The question here is which strain along [1-100] under uniaxial stress brings the volume per atom of CdHg3S4 (R3m) to 26.132 Å³, within 0.007 Å³. We answer it with r2SCAN calculations in VASP 6.6.1. Only 0, +0.8, +1.6 and +2.4 % are available as settings for the runs.

The search opens at +0.8 %, with a result of 26.038 Å³. Physics gives a clear hint here, since stretching a crystal usually gives it more volume. As the value so far is too low, the next step is +2.4 %, which yields 26.130 Å³. That is within the tolerance, so the search ends here after two runs.